The target is an ionisation energy of 5.098 eV, within 0.100 eV, among 9 films that contain silicon. Each candidate's ionisation energy is calculated in turn with rev-vdW-DF2 in CP2K 2026.2. The structures used here were relaxed beforehand with PBEsol. The band gap for each candidate, from earlier calculations:

| candidate | crystal structure | film | band gap (eV) |
|---|---|---|---|
| SiGe3Sn2(11-20) | P3m1 | 4.2 Å, H-capped | 1.81 |
| SiO2(001) | P4_12_12 | 7.0 Å | 3.91 |
| SiGe3(10-10) | P6_3mc | 13.7 Å, H-capped | 0.62 |
| HfNiSi(110) | half-Heusler | 4.0 Å | 0.21 |
| Y2Si2O7(010) | P2_1/c | 10.8 Å | 4.08 |
| MgSiN2(110) | I-42d | 6.5 Å | 2.29 |
| SiGe(100) | Iba2 | 6.8 Å, H-capped | 0.61 |
| Si3N4(0001) | P6_3/m | 4.4 Å | 1.24 |
| SiC(10-10) | wurtzite | 10.7 Å, H-capped | 2.87 |

Earlier results for films that contain silicon show that those with a larger band gap mostly have a higher ionisation energy. I used this to choose the candidates.

The search begins with SiGe3(10-10), whose ionisation energy is 4.035 eV. That is too low, so the next candidate has a larger band gap: SiGe3Sn2(11-20), at 1.81 eV. It gives 5.099 eV. That meets the target of 5.098 eV, and the search stops after two runs.